Candidate search by formation energy across crystals that contain zirconium

This memo reports a search among 15 crystals that contain zirconium for one with a formation energy of −1.11 eV/atom, to within 0.09 eV/atom. Candidates are calculated one after another with PBEsol using the unnamed plane-wave code.

The table below lists the mean nearest-neighbour distance of each candidate, taken from earlier calculations.

```
candidate	structure	mean nearest-neighbour distance (Å)
ZrNb2CN2	P3m1	2.2143
ZrHf2Si3O12	P1	1.7138
MgZr2P3Cl	P4/mmm	2.5869
ZrTiSi2	Pmc2_1	2.5280
Lu3ZrN4	Pm-3m	2.3246
BaSrZrTiO6	Pm	2.1029
ZrHfSn2O6	P4/mmm	2.2260
Sr2ZrGeO6	Fm-3m	2.0915
Zr3NbN4	P4/mmm	2.2312
ZrHf3O8	P1	2.0603
ZrSn2Pb3O9	Pmm2	2.1299
ZrNbN2	P4/mmm	2.2323
ZrSiO4	P-3m1	1.7455
Zr2HfTaN4	P-6m2	2.2285
ZrS	NiAs type	2.6128
```

Earlier results for crystals that contain zirconium show that those with a larger mean nearest-neighbour distance mostly have a higher formation energy. This guides the choice of candidates.

1. A first calculation for ZrSiO4 returns −2.86 eV/atom.
2. Since the result falls short, Lu3ZrN4 is chosen for its larger mean nearest-neighbour distance of 2.3246 Å. Result: −1.96 eV/atom.
3. Too low. Moving to a larger mean nearest-neighbour distance, the next candidate is MgZr2P3Cl (2.5869 Å), which gives −1.07 eV/atom.

That matches the target of −1.11 eV/atom, and the search ends after three runs.